We search 11 crystals that contain sulfur for a mean nearest-neighbour distance of 2.7609 Å, within 0.0300 Å. Each candidate is calculated in turn with revTPSS in VASP. The mean atomic mass of each candidate is already known. The table lists it.

```
candidate                 mean atomic mass (u)
YS (rock salt)                            60.5
Hg3TeSeS (Imm2)                          140.1
Cd2SeS (R-3m)                             84.0
WS3 (P4/ncc)                              70.0
Sn2SeS (P4/mmm)                           87.1
KTaS3 (cubic perovskite)                  63.2
AlAgS2 (I-42d)                            49.7
Al2CS (P3m1)                              24.5
SnPbTeS (P4/mmm)                         121.4
Pb4Se3S (P4/mmm)                         137.2
Cu3SbS4 (P-43m)                           55.1
```

Among crystals that contain sulfur, earlier results link a higher mean atomic mass to a larger mean nearest-neighbour distance in most cases. This guides the search. We start with KTaS3. The calculated mean nearest-neighbour distance is 2.6237 Å. This is too low. So a crystal with a higher mean atomic mass is next: Cd2SeS, with a mean atomic mass of 84.0 u. It gives 2.7675 Å. This crystal meets the target of 2.7609 Å. No more candidates need testing.